# Pressure as a means of setting the minimum direct gap of Li2Te (antifluorite)

This study seeks the pressure that brings the minimum direct gap of Li2Te (antifluorite) to 4.0 eV, within 0.1 eV, by means of r2SCAN+rVV10 calculations with VASP 6.6.1. The available runs are restricted to settings of 0, 1.5, 3 and 4.5 GPa.

A first calculation is made at 0 GPa, giving 3.8 eV. A result that is too low at the outermost setting leaves only one direction open. The subsequent run therefore used 3 GPa, for which the value was 4.2 eV. A straight line through the last two runs reaches the target at approximately 1.5 GPa. The nearest available setting, 1.5 GPa, gives 4.0 eV. The result agrees with the target of 4.0 eV within the tolerance, which concludes the search.